# How the biaxial strain in the (001) plane is chosen to give Ag3Sn (Pmmn) a wanted density

Here it is shown how the biaxial strain in the (001) plane can be found at which the density of Ag3Sn (Pmmn) equals 10.03 g/cm³ to within 0.02 g/cm³. Each run is a calculation with PBEsol in the unnamed plane-wave code. The choice of settings is limited, since a run can be set up only at -2, -1, 0, +1 and +2 %.

A value of 10.11 g/cm³ is found in the first run, which is made at 0 %.

So far the result is too high. It is known that stretching a crystal usually lowers its density. Accordingly, +2 % is tried next, and 9.94 g/cm³ is obtained.

By a linear estimate through the last two points, about +0.9 % would be needed. The run is therefore made at +1 %, the nearest available setting, and gives 10.03 g/cm³.

The required accuracy has been reached, and the search is finished with three runs.